Strain along [001] under uniaxial stress and the density of BaSnO3 (cubic perovskite): locating a target value

Exercise: at which strain along [001] under uniaxial stress does the density of BaSnO3 (cubic perovskite) reach 7.326 g/cm³, within 0.006 g/cm³? We answer this with calculations using B1WC in VASP. Calculations are available only at -1, 0, +1 and +2 %.

The first setting is +1 %. The value there is 7.284 g/cm³. We have a value that is too low. It is known that stretching a crystal usually lowers its density. This points to -1 % as the next setting. That run gives 7.361 g/cm³.

Draw a straight line through the last two results. It meets the target near -0.1 %. We run at 0 %, the closest setting. The result is 7.323 g/cm³. This value is close enough to the target of 7.326 g/cm³. The search stops here.